**The volume per atom of crystals of space group R3m that contain arsenic and the search for a specified value**

Calculations with PBE, performed in VASP for one candidate at a time, are used to find which of 11 crystals of space group R3m that contain arsenic has a volume per atom of 27.3 Å³ to within 0.4 Å³.

Known values of the mean atomic mass are listed for each candidate in the table below.

<table>
<tr><th>candidate</th><th>mean atomic mass (u)</th></tr>
<tr><td>Al4As3P</td><td>45</td></tr>
<tr><td>Al4GaSbAs4</td><td>60</td></tr>
<tr><td>Ga4InAs2P3</td><td>64</td></tr>
<tr><td>Ga5As2PN2</td><td>56</td></tr>
<tr><td>Al2Ga3Sb3As2</td><td>78</td></tr>
<tr><td>In4As3P</td><td>89</td></tr>
<tr><td>Ga4As3P</td><td>67</td></tr>
<tr><td>AlIn3As2P2</td><td>73</td></tr>
<tr><td>Ga2AsN</td><td>57</td></tr>
<tr><td>Al3BSb3As</td><td>66</td></tr>
<tr><td>AlIn4As4P</td><td>82</td></tr>
</table>

Since earlier results for crystals of space group R3m that contain arsenic show a larger volume per atom mostly where the mean atomic mass is higher, the candidates are chosen with this in view.

The first candidate is Al4As3P, with a calculated volume per atom of 22.8 Å³. This is too low, so a crystal with a higher mean atomic mass is taken next. The choice is Al4GaSbAs4, with a mean atomic mass of 60 u, and it gives 24.9 Å³. According to a linear estimate based on the last two results, the target corresponds to a mean atomic mass of about 77 u. Al2Ga3Sb3As2, at 78 u, is the closest candidate remaining and gives 27.3 Å³. This crystal therefore meets the target of 27.3 Å³, and the search concludes after three runs.